The question is which of 13 crystals that contain terbium has a maximum atomic spin moment of 5.780 μB, to within 0.020 μB. The maximum atomic spin moment is calculated for one candidate at a time with PBEsol in VASP.

From earlier work, the density of states near the Fermi level of each candidate is as follows.

```
candidate  structure  DOS within 0.2 eV of the Fermi level (states/eV per atom)
TbZn2Ge      Heusler                                                        1.9
TbSnAs         P-6m2                                                        3.0
TbS        rock salt                                                        4.4
TbTe       rock salt                                                        4.2
TbCo2Ni3        Cmmm                                                        1.8
TbSe       rock salt                                                        3.9
TbBi       rock salt                                                        3.8
TbLuFe4        F-43m                                                        1.9
TbZn2Ga      Heusler                                                        1.9
TbInAs         P-6m2                                                        3.0
TbInAu2      Heusler                                                        2.1
TbInCu         P-62m                                                        2.8
TbLuCr4        F-43m                                                        2.2
```

Earlier results for crystals that contain terbium show that those with a higher density of states near the Fermi level mostly have a smaller maximum atomic spin moment, which guides the choice here.

The calculation for TbZn2Ga, the first candidate, gives 5.661 μB.

Too low. Moving to a lower density of states near the Fermi level, we try TbCo2Ni3 (1.8 states/eV per atom), which gives 5.777 μB.

That is the one. Two runs in all.